## Looking for a target shear modulus among crystals that contain carbon

So we have 15 crystals that contain carbon to pick from. Target shear modulus: 177 GPa, tolerance 5 GPa. Calculations are PET-OMat-S in UPET 0.3.1, one crystal at a time. First, the formation energy of each candidate. These come from earlier calculations.

\begin{tabular}{lrr}
\hline
candidate & structure & formation energy (eV/atom) \\
\hline
Ta2SeC & Imm2 & -0.3113 \\
HfV2C3 & Immm & -0.5436 \\
Ta2W4CN5 & Cm & -0.5153 \\
Ti2NbMoC4 & R3m & -0.5764 \\
NbAl3C4 & Cmmm & 0.2371 \\
ZnFe3C & Pm-3m & -0.0167 \\
ZrHf4CN4 & R3m & -1.6655 \\
Fe3GeC & Pm-3m & 0.0017 \\
NbC & rock salt & -0.5202 \\
Ti2VC2N & I4mm & -1.0371 \\
Ge3Pb4C & Amm2 & 0.6345 \\
Zr3HfCN3 & R3m & -1.6219 \\
Si5Ge2C3 & I-4m2 & 0.1894 \\
ZrHfSi8C10 & Cm & -0.1309 \\
TiTa2CN2 & P-3m1 & -1.1289 \\
\hline
\end{tabular}

For crystals that contain carbon, a higher formation energy mostly goes with a lower shear modulus. That is what earlier results show. So it guides our choice. For Ta2SeC, the shear modulus is 126 GPa. That's our starting point. The value is too low, so we move to a lower formation energy. We take Ti2VC2N (−1.0371 eV/atom) and get 177 GPa. That is close enough to 177 GPa. We are done after two runs.